Finding the pressure at which CaCO3 (Ama2) reaches a target lattice parameter b

At which pressure the lattice parameter b of CaCO3 (Ama2) comes to 5.86 Å, within 0.04 Å, is settled here by calculations with PBE in VASP. Within this work, runs are possible at 0, 2.5, 5 and 10 GPa and at no other settings.

A first run is made at 0 GPa and gives 6.55 Å. It is known that pressure usually shortens the lattice parameters. With the present value too high, the next run therefore uses 5 GPa, which yields 6.15 Å. According to a linear estimate from the last two runs, the target lies near 8.6 GPa. The closest available setting, 10 GPa, gives 5.85 Å. Here the tolerance is met, and the search stops after three runs in total.